Crystals that contain indium with a chosen band gap

Here we look for a crystal among 11 crystals that contain indium with a band gap of 1.095 eV, within 0.050 eV, calculating the band gap with PBE in ABINIT candidate by candidate. Earlier calculations already give the volume per atom for every candidate, as listed here.

```
candidate  structure  volume per atom (Å³)
In2SbAs        P-4m2                 33.06
In3Ag          P-6m2                 24.57
InBr       CsCl type                 32.11
Ga3InAs3P       Pmm2                 24.41
In4SbP3         Amm2                 28.91
YSc2InN4        P4mm                 12.80
Ga3InN4         P3m1                 12.81
InSb         WC type                 27.74
YScInN3         P3m1                 13.10
Ga2InAsP2       Imm2                 23.63
Al5InP6         P31m                 21.69
```

The choice here is guided by earlier results for crystals that contain indium, where a larger volume per atom has mostly come with a smaller band gap. The first crystal calculated is YScInN3. Its band gap is 1.201 eV. To bring the value down, a crystal with a larger volume per atom is needed. Al5InP6, with a volume per atom of 21.69 Å³, gives 1.866 eV. Against the rule of thumb, Al5InP6 ends up further from the target. Clearly the volume per atom is not the only thing that matters here, so the search continues. Since the result is above the target, a crystal with a larger volume per atom comes next. InBr, at 32.11 Å³, gives 1.085 eV. This is the crystal that was being looked for, so the search ends here.